**Determination of the biaxial strain in the (110) plane at which Mg2Si (antifluorite) attains a specified mean nearest-neighbour distance**

This record addresses the following question: at which biaxial strain in the (110) plane does the mean nearest-neighbour distance of Mg2Si (antifluorite) reach 2.7135 Å, within 0.0010 Å? The answer is determined by calculations with PBEsol in VASP 6.6.1. The search is restricted to the computed settings, namely -1, -0.5, 0, +0.5 and +1 %.

Starting at 0 %, the value obtained is 2.7387 Å.

As stretching a crystal usually moves its atoms apart, and the value obtained so far was too high, the search continued with -1 %. The result was 2.7141 Å.

With this result the target of 2.7135 Å is met within the tolerance, and the search ends.